Calculations with PBEsol in Quantum ESPRESSO 7.5 are used to find out at which biaxial strain in the (010) plane the band gap of Hg6Si2O7 (C2/m) equals 1.408 eV, within 0.030 eV. Only the following settings are available for runs: -2, -1, 0, +1 and +2 %.

The run at -1 % comes first and gives 1.490 eV. Too high, but a single point says nothing about the slope. We therefore run at +1 %, which gives 1.223 eV. If the value changes linearly, the target lies at about -0.4 %. So we take 0 %, the nearest setting, and find 1.361 eV. No setting meets the target of 1.408 eV. Its value lies between the results for the neighbouring settings -1 % and 0 %, but both miss the tolerance. The nearer one is 0 %, which gives 1.361 eV. Interpolating linearly between them, the target would be reached at about -0.4 %.